For Al3B2As3P2 (R3m), we ask which biaxial strain in the (11-20) plane gives a density of 3.479 g/cm³, with a tolerance of 0.006 g/cm³, and answer it with MACE-MPA-0 runs in MACE. Runs can be performed at -3, -2, -1 and 0 %, but not at any intermediate setting.

Our first run is at −3 % and gives 3.568 g/cm³.
The value we have is too high, and stretching a crystal usually lowers its density. This places the next run at −1 %, which returns 3.481 g/cm³.
That result meets the target of 3.479 g/cm³ within the tolerance, and we stop after two runs.